**The strain along [100] under uniaxial stress at which Hf3SnO8 (Pmm2) reaches a target transverse strain**

This section records a search for the strain along [100] under uniaxial stress that brings the transverse strain of Hf3SnO8 (Pmm2) to 0.79 %, with a tolerance of 0.08 %. All runs use PBE in VASP. Calculations are available only at the following settings: -2, -1, +1 and +2 %.

The first setting tried is +2 %, and the value there is −0.73 %. The next run uses −1 % and gives 0.40 %. This choice follows from the value so far being too low, since a crystal that is stretched in one direction usually shrinks across it. A straight line through the last two runs reaches the target at about −2.0 %. The nearest available setting is −2 %, which gives 0.82 %. As this falls within the tolerance, the search is complete.